Which of 14 crystals that contain tin has an estimated Vickers hardness of 14.0 GPa, within 0.3 GPa? We calculate the estimated Vickers hardness with r2SCAN in the unnamed plane-wave code, one candidate at a time.

Earlier calculations give us a starting point: the bulk modulus of each candidate, shown in the table below.

```
candidate     structure  bulk modulus (GPa)
SnC         zinc blende               136.9
Si3SnC4           P-43m               200.9
Si7Sn                Pm                86.3
GeSn5N8             I-4               104.0
Si3Sn              C2/m                78.7
Ge7Sn             P-43m                65.3
GeSn        zinc blende                54.7
Si6Ge5Sn           P31m                80.0
Si7Ge4Sn             Cm                81.7
Si3GeSn2N8           Pm               185.0
Si5Ge6Sn             C2                78.3
SiSn5             P-3m1                47.6
Ge7Sn            Pmn2_1                64.1
SiSn              P-6m2                63.2
```

Earlier results show that, for crystals that contain tin, the estimated Vickers hardness is mostly higher where the bulk modulus is higher. This is the rule we use to pick candidates.

We begin with Ge7Sn (Pmn2_1), which gives 6.8 GPa. The value lies below the target, so we turn to SnC, whose bulk modulus of 136.9 GPa is higher. It comes out at 13.9 GPa. With that, this crystal meets the target of 14.0 GPa, and no further candidates need checking.